The question is which biaxial strain in the (100) plane gives SiSe2 (Ibam) a minimum direct gap of 1.659 eV, within 0.004 eV. It was answered by calculations with rev-vdW-DF2 in VASP 6.6.1. Calculations are available only at the following settings: -0.5, 0, +0.5 and +1 %.

A first calculation at +1 % yields 1.710 eV. The first run sat at one end of the available settings and its value came out too high. That leaves only the settings on one side, so the next run uses +0.5 %, which gives 1.683 eV. A straight-line estimate through the last two runs lands at about +0.06 %. Since 0 % is the nearest available setting, that was run next, giving 1.657 eV. The search is finished: the result lies within the tolerance, reached in three runs.